# Which of the point defects in crystals that contain tellurium has the wanted maximum gap near the Fermi level

Goal: a maximum gap near the Fermi level of 0.49 eV, within 0.05 eV. Candidates: 11 point defects in crystals that contain tellurium. Method: PBEsol in GPAW 26.7.0, one candidate per run.

The distance to the site's neighbours of every candidate is known from earlier calculations. Here they are.

| candidate | crystal structure | defect | mean distance to neighbours (Å) |
|---|---|---|---|
| Zn2HgTe2Se | I-4m2 | Li-doped, cell of 30 atoms | 2.65 |
| GeTe | R3m | Br-doped, cell of 32 atoms | 3.03 |
| LiGa2AgTe4 | I-4 | Mn-doped, cell of 32 atoms | 2.65 |
| GaTe | – | S-doped, sheet, cell of 36 atoms | 2.39 |
| WTe2 | – | 12.5% I, sheet | 2.78 |
| Sb4AsTe4Br | – | 25% Mg, sheet | 2.99 |
| GeSb2Te4 | – | 25% Br, sheet | 2.98 |
| ZnGaInTe4 | I-4 | Ag-doped, cell of 35 atoms | 2.73 |
| GeTe2O6 | P2_1/c | 8.33% F | 2.23 |
| MgCdTe2 | R3m | 14.3% V, +0.75% biaxial strain in the (0001) plane | 2.71 |
| AlCuTe2 | I-42d | Si-doped, cell of 32 atoms | 2.68 |

For point defects in crystals that contain tellurium, those with a larger distance to the site's neighbours mostly have a smaller maximum gap near the Fermi level. This guides the choice. Start with Ag-doped ZnGaInTe4. The result is 0.91 eV. The result is above the target. We pick a crystal with a larger distance to the site's neighbours. This is GeSb2Te4 with 25% Br, at 2.98 Å. It gives 0.48 eV. This crystal fits. The search stops here.